Which biaxial strain in the (001) plane puts the in-plane stress of Si3SnO8 (Pmmm) at 7.014 GPa, within 1.000 GPa? Calculations with CHGNet 0.3.0 in the chgnet package settle it. Runs are only available at -2, -1, +1 and +2 %.

The first run, at -2 %, gives -15.434 GPa. The value is too low, and since more stretching needs more tensile stress, the next run uses +1 %. It gives 6.718 GPa. That is within the tolerance, so the search stops here.